## The biaxial strain in the (100) plane needed for a given density of Zn2CdO3 (Imm2)

The question here is at which biaxial strain in the (100) plane the density of Zn2CdO3 (Imm2) reaches 6.009 g/cm³, within 0.006 g/cm³. Calculations with PBE+D4 in CP2K answer it. Since the calculations can only be done at -0.75, 0, +0.75 and +1.5 %, the question really comes down to which of these settings gets closest.

Starting at 0 %, the value is 5.967 g/cm³.

The current result is too low, and stretching a crystal usually lowers its density. Putting those two together, the next setting to try was -0.75 %. It gave 6.008 g/cm³.

That is within the tolerance, so the search stops here.